## Crystals that contain titanium screened for formation energy

Among 11 crystals that contain titanium, I searched for one with a formation energy of -0.49 eV/atom, within 0.05 eV/atom. The calculations used PBEsol in VASP, one candidate per run.

Each candidate's mean nearest-neighbour distance is known from earlier calculations, as follows:

| candidate | mean nearest-neighbour distance (Å) |
|---|---|
| TiCo6Si5Ge (P-6m2) | 2.3458 |
| Li2TiAl (Heusler) | 2.6590 |
| Ti3Co2PtSi2Ge (Amm2) | 2.3966 |
| MgHf2Ti (Pmm2) | 2.9815 |
| HfTiAg3 (P4mm) | 2.8104 |
| TiNbAl2 (Heusler) | 2.7527 |
| TiNb3CN3 (R3m) | 2.1516 |
| Hf2TiSnO8 (Cm) | 1.9969 |
| TiAl2Mo (Pmmm) | 2.6996 |
| HfTiTa2Si4 (Pmmm) | 2.5901 |
| Ti2Al5CoCuIr (Pm) | 2.5392 |

Among crystals that contain titanium, a larger mean nearest-neighbour distance mostly goes with a higher formation energy. That is what earlier results show. It guided my choice here.

The search began with Li2TiAl. That gives 0.09 eV/atom. That is too high. So the next candidate has a smaller mean nearest-neighbour distance: Ti2Al5CoCuIr, at 2.5392 Å. It gives -0.49 eV/atom. That matches the target of -0.49 eV/atom. The search ends with this crystal, after two runs.